Search for the share of Sb replaced by P that gives In4Sb3As (P-43m) a target bulk modulus

The question is at which share of Sb replaced by P the bulk modulus of In4Sb3As (P-43m) reaches 47.88 GPa, within 0.90 GPa. Calculations with PET-OMat-S in UPET answer it. Runs are possible only at the following settings: 0, 33.3, 66.7 and 100 %.

The first run is made at 100 %. It gives 55.09 GPa. Step one took the extreme setting. The value came out too high. This leaves settings on a single side. 66.7 % is chosen next. The result is 48.42 GPa. The target of 47.88 GPa is met within the tolerance. The search stops here.